**The transverse strain of CuAgAu2Sn2 (Immm) as a function of the strain along [001] under uniaxial stress**

Which strain along [001] under uniaxial stress brings the transverse strain of CuAgAu2Sn2 (Immm) to -0.367 %, within 0.070 %, was established by successive PBE calculations with GPAW 26.7.0. Only the settings -1.5, -0.75, +0.75 and +1.5 % can be examined, as the runs are restricted to these values.

Starting at +1.5 %, the calculation gives -0.669 %.

It is known that a crystal that is stretched in one direction usually shrinks across it. As the result so far was too low, the search continued with -0.75 %, yielding 0.318 %.

Drawing a straight line through the last two points suggests a setting of about +0.81 %. The calculation at +0.75 %, the nearest possible value, gives -0.340 %.

This lies within the tolerance, and the search ended there.

A summary of every run described above, listed in chronological order, is provided in the table below.

| strain (%) | transverse strain (%) |
|---|---|
| 1.5 | -0.669 |
| -0.75 | 0.318 |
| 0.75 | -0.340 |